**Memo: minimum direct gap requirement and candidate selection among crystals that contain magnesium**

This memo reports a search among 15 crystals that contain magnesium for one with a minimum direct gap of 2.907 eV, to within 0.200 eV. Candidates are calculated one after another with LDA using Quantum ESPRESSO. Structures used here had been relaxed beforehand with PBEsol.

For guidance, the table gives the already known mean atomic mass of every candidate.

| candidate | structure | mean atomic mass (u) |
|---|---|---|
| MgSnO3 | R-3 | 38.20 |
| SrMgF4 | P4/mmm | 31.32 |
| MgZnTeSe | R3m | 74.06 |
| Mg4HfSnO8 | P2/m | 37.32 |
| Sr2MgWO6 | Fm-3m | 47.94 |
| Mg4Se3S | P-43m | 45.77 |
| Mg4ZrSnO8 | P2/m | 31.08 |
| KMgAs | P4/nmm | 46.11 |
| MgGaInO4 | Imma | 38.98 |
| MgF2 | rutile | 20.77 |
| MgSiO3 | Pnma | 20.08 |
| Mg3AsP | Pmm2 | 35.76 |
| Mg3Al2O6 | R3m | 20.26 |
| MgZn6HgS8 | P3m1 | 54.60 |
| Mg2CrMoO8 | Amm2 | 27.05 |

Guided by earlier results for crystals that contain magnesium, where a higher mean atomic mass mostly came with a smaller minimum direct gap, the search picks candidates accordingly. Starting with Mg4ZrSnO8 gives a minimum direct gap of 3.479 eV. Too high. Moving to a higher mean atomic mass, the next candidate is Mg4HfSnO8 (37.32 u), which gives 3.503 eV. Contrary to the trend, Mg4HfSnO8 moves the result away from the target. The search proceeds with mean atomic mass as a rough guide only. With the result too high, the search moves to MgGaInO4, whose mean atomic mass is 38.98 u, a higher value. It yields 2.175 eV. Since the result falls short, MgSnO3 is chosen for its lower mean atomic mass of 38.20 u. Result: 2.894 eV. The crystal meets the requirement, so no further candidates are checked. Total: four runs.